Calculations with PBE in Quantum ESPRESSO 7.5 are made one candidate at a time, to find which of 10 crystals that contain zirconium has a Fermi velocity of 3.782 ×10⁵ m/s, within 0.200 ×10⁵ m/s. Before these calculations, the crystal structures had been relaxed with r2SCAN.

The table below lists the mean atomic mass of each candidate, known beforehand.

```
candidate        mean atomic mass (u)
ZrN (rock salt)                    53
ZrWGe2 (P-6m2)                    105
ZrTiN2 (R-3m)                      42
ZrCu (P4/nmm)                      77
LiZr (P4/nmm)                      49
ZrWC2 (P-6m2)                      75
ZrMoN2 (R-3m)                      54
ZrTl (P4/nmm)                     148
ZrTiN2 (P4/mmm)                    42
ZrAg (P4/nmm)                     100
```

A useful pattern holds for crystals that contain zirconium in earlier results: a higher mean atomic mass mostly comes with a lower Fermi velocity.

The first candidate is ZrTl, and its Fermi velocity comes out as 3.073 ×10⁵ m/s. Below the target, then. Next in line is ZrWGe2, chosen for its lower mean atomic mass of 105 u, and it gives 3.719 ×10⁵ m/s. Finally, ZrWGe2 hits the mark with 3.719 ×10⁵ m/s, and no further runs are needed.